The change in volume per atom of Te2SeO9 (P-3m1) is to be brought to -8.620 %, within 0.400 %, by adjusting the pressure. Each setting is calculated with PET-OMat-S using UPET 0.3.1. Calculations are available only at the following settings: 4, 8, 12 and 16 GPa.

At 16 GPa, the first run yields -9.799 %.

The first run was made at a setting at one end of the range, and its value was too low, so only settings on one side remain. The next run therefore uses 8 GPa, which gives -5.728 %.

The last two runs, joined by a straight line, point to about 13.7 GPa. The nearest setting that can be used is 12 GPa, giving -7.920 %.

No setting meets the tolerance. The neighbouring settings 12 GPa and 16 GPa give results on either side of the target of -8.620 %, but neither is close enough. The nearer is 12 GPa, at -7.920 %, and linear interpolation between the two places the target at about 13.5 GPa.

The complete record of these runs follows, arranged in the order in which they were performed.

\begin{tabular}{lr}
\hline
pressure (GPa) & change in volume (\%) \\
\hline
16 & -9.799 \\
8 & -5.728 \\
12 & -7.920 \\
\hline
\end{tabular}